**Dependence of the change in volume per atom of Li4MgZnSiGeO8 (Pm) on the pressure**

The question here is which pressure gives Li4MgZnSiGeO8 (Pm) a change in volume per atom of -5.96 %, within 0.20 %. It is answered by a series of PET-OMat-S calculations in UPET 0.3.1. Calculations are available only at the settings 1.5, 3, 4.5 and 6 GPa.

At 4.5 GPa, the first calculation yields -4.63 %. Since the result is too high and its dependence on the setting is not yet known, a second calculation is made at 3 GPa, giving -3.21 %. The last two results, joined by a straight line, point to about 5.9 GPa. Since the nearest available setting is 6 GPa, the next run is made there. It gives -5.94 %. The result at 6 GPa, -5.94 %, agrees with -5.96 % within the tolerance, and the search stops after three runs.